We look for the biaxial strain in the (0001) plane that gives NbN (WC type) a maximum zone-centre phonon frequency without LO shift of 521 cm⁻¹, within 1 cm⁻¹, using PBEsol calculations in VASP 6.6.1. The available runs cover 0, +0.75, +1.5 and +2.25 % and nothing in between.

We start at 0 % and obtain 548 cm⁻¹. An extreme setting was tried first, and the result was too high. The settings on the far side of it do not exist, so the search turns to +1.5 %. This run gives 530 cm⁻¹. The last two results, joined by a straight line, suggest about +2.25 %. At +2.25 %, the nearest setting on offer, the value is 521 cm⁻¹. This lies close enough to the target to end the search.

All of the runs discussed above are gathered here in the order they were performed.

| strain (%) | max. phonon at Γ, no LO shift (cm⁻¹) |
|---|---|
| 0 | 548 |
| 1.5 | 530 |
| 2.25 | 521 |